At which strain along [110] under uniaxial stress does the mean nearest-neighbour distance of PdBi2 (I4/mmm) come to 2.9457 Å, within 0.0030 Å? Calculations with optB88-vdW in VASP answer this. Results are available for -3.6, -2.4, -1.2 and 0 %, and nowhere in between.

At 0 %, the starting run gives 3.0002 Å. So far the result is too high, and stretching a crystal usually moves its atoms apart. This points to -2.4 % as the next setting. It gives 2.9641 Å. A linear estimate from the previous two runs gives about -3.6 %. Next comes -3.6 %, the nearest available setting, with 2.9475 Å. This is within the tolerance, so the search ends here.